## Locating a given elastic constant C13 among crystals that contain palladium

Out of 10 crystals that contain palladium, the search looks for one with an elastic constant C13 of 69.6 GPa ± 2.0 GPa. Each candidate is calculated in turn with PET-MAD-S 1.6 in UPET 0.3.1. The table below lists, for each candidate, the volume per atom obtained in earlier calculations.

```
candidate  structure  volume per atom (Å³)
BaPd2SeC        P4mm                19.884
InPd2Sb        P-6m2                20.254
K4PdPt          R-3m                36.641
AgPdSnSb        P3m1                22.190
TaPd8         I4/mmm                15.134
SrPd2GeAs       I4mm                19.850
PdPtSbAs        P3m1                19.308
InAuPdSn        P3m1                21.218
LaGaPd2Sb     P4/nmm                21.238
BaPd2GeP        P4mm                20.338
```

Earlier results for crystals that contain palladium show that those with a larger volume per atom mostly have a lower elastic constant C13. This guides the choice of the next candidate.

The first calculation, for AgPdSnSb, yields 52.9 GPa. This result is too low. A crystal with a smaller volume per atom is therefore next. This is PdPtSbAs, with a volume per atom of 19.308 Å³. It gives 86.5 GPa. A linear estimate from the last two results places the target near a volume per atom of 20.758 Å³. The closest remaining candidate is BaPd2GeP, at 20.338 Å³, which yields 51.5 GPa. Since the result is below target, BaPd2SeC is chosen for its smaller volume per atom of 19.884 Å³. It gives 41.9 GPa. Contrary to the tendency assumed, BaPd2SeC gives a result further from the target. Other factors besides the volume per atom evidently play a part. Since the result is below target, SrPd2GeAs is chosen for its smaller volume per atom of 19.850 Å³. It gives 69.6 GPa. With this result the target of 69.6 GPa is met within the tolerance, and this crystal is therefore the answer.